# A search over the biaxial strain in the (0001) plane for the volume per atom of In2AsN (R3m)

The aim of this search is to find the biaxial strain in the (0001) plane at which the volume per atom of In2AsN (R3m) reaches 21.619 Å³, within 0.050 Å³. The question is answered with PBE calculations in the unnamed plane-wave code. The calculations are possible at the settings -3, -2, -1 and 0 % and at no others.

Starting at 0 %, the calculation returns 22.259 Å³. Stretching a crystal usually gives it more volume, as is known from physics. With the current value too high, this fixes the side on which the next setting lies, and −1 % was therefore run. Its result was 21.952 Å³.

Drawing a straight line through the last two runs places the target near −2.1 %. The closest setting that can be used is −2 %, and there the result is 21.649 Å³. This is within the tolerance, and the search ends here after three runs.